**Lattice parameter a of Ni2CuSn (F-43m) as a function of pressure**

The question here is at which pressure the lattice parameter a of Ni2CuSn (F-43m) reaches 5.9152 Å, within 0.0030 Å. We answer it with calculations using r2SCAN in VASP 6.6.1. Calculations are available only at the following settings: 0, 1.5, 3, 4.5 and 6 GPa.

The search begins with a run at 3 GPa. The result is 5.8985 Å. The value so far is too low. Since pressure usually shortens the lattice parameters, the next run moves to 1.5 GPa, which gives 5.9153 Å. Since this is within the tolerance, the search is complete. An interpolation between the runs suggests that exactly 5.9152 Å corresponds to about 1.51 GPa.